**Which of the crystals of two elements has the wanted minimum direct gap?**

Here the question is which of 14 crystals of two elements reaches a minimum direct gap of 2.78 eV, within 0.10 eV. The candidates are calculated with LDA in ABINIT 10.8.3, one at a time. Before these calculations, the structures had been relaxed with another method, PBEsol. For each candidate we already know the mean atomic mass, as the following table shows.

```json
[
  {"candidate": "YN", "structure": "P4/nmm", "mean atomic mass (u)": 51.5},
  {"candidate": "MgH2", "structure": "Pbcn", "mean atomic mass (u)": 8.8},
  {"candidate": "CuI", "structure": "zinc blende", "mean atomic mass (u)": 95.2},
  {"candidate": "TiO2", "structure": "P4_2/mnm", "mean atomic mass (u)": 26.6},
  {"candidate": "HfO2", "structure": "rutile", "mean atomic mass (u)": 70.2},
  {"candidate": "RuSi", "structure": "P2_13", "mean atomic mass (u)": 64.6},
  {"candidate": "SnO2", "structure": "I4_1/amd", "mean atomic mass (u)": 50.2},
  {"candidate": "GeO2", "structure": "P3_121", "mean atomic mass (u)": 34.9},
  {"candidate": "BP", "structure": "wurtzite", "mean atomic mass (u)": 20.9},
  {"candidate": "HfSe2", "structure": "P2_1/c", "mean atomic mass (u)": 112.1},
  {"candidate": "SnC", "structure": "P6_3mc", "mean atomic mass (u)": 65.4},
  {"candidate": "GaN", "structure": "wurtzite", "mean atomic mass (u)": 41.9},
  {"candidate": "ZnTe", "structure": "wurtzite", "mean atomic mass (u)": 96.5},
  {"candidate": "SnO2", "structure": "P6_422", "mean atomic mass (u)": 50.2}
]
```

Earlier results for crystals of two elements show that those with a higher mean atomic mass mostly have a smaller minimum direct gap, and this guides the choice of candidates.

1. Our first choice is YN, and its minimum direct gap turns out to be 1.36 eV.
2. Below the target: a lower mean atomic mass is needed, and MgH2, at 8.8 u, gives 3.41 eV.
3. Joining the last two results with a straight line points to a mean atomic mass near 21.9 u. The closest remaining candidate is BP, at 20.9 u, which yields 2.73 eV.

With this result the search ends: this crystal is the one that was looked for.